## Target strain normal to the plane of In5SbP4 (R3m): scan over biaxial strain in the (11-20) plane

Calculations with GFN1-xTB in tblite were run for In5SbP4 (R3m) to find the biaxial strain in the (11-20) plane giving a strain normal to the plane of 1.2 %, within 0.2 %. Only the settings -2, -1, +1 and +2 % were accessible to the calculations.

The first run, at +1 %, gave -1.2 %. Because a crystal that is stretched in a plane usually gets thinner across it, a value that was too low pointed towards -1 %. The run at -1 % gave 0.6 %. The last two runs, joined by a straight line, pointed to about -1.7 %. The next run was therefore made at -2 %, the nearest available setting, and gave 1.3 %. The value fell within the tolerance around the target of 1.2 %, which ended the search.

The following table records every run, in the sequence in which it was done.

```
strain (%)  normal strain (%)
1                        -1.2
-1                        0.6
-2                        1.3
```